# Finding the strain along [001] under uniaxial stress that gives Ti2SnPb3O9 (Cm) its wanted minimum direct gap

At which strain along [001] under uniaxial stress does the minimum direct gap of Ti2SnPb3O9 (Cm) reach 2.45 eV, within 0.01 eV? Calculations with AM05 in SIESTA 5.4.2 answer this. The crystal structures come from an earlier relaxation with r2SCAN. Only the settings -4.5, -3, -1.5 and 0 % are available for a run, and the search stays within them.

We start at 0 % and obtain 2.61 eV. The search starts at the end of the available range, but the value there is too high. As a result, every remaining candidate lies on one side, and −3 % comes next. It yields 2.53 eV. Still not far enough, so the search moves further to −4.5 %, which gives 2.45 eV. This meets the target of 2.45 eV within the tolerance, after three runs in total.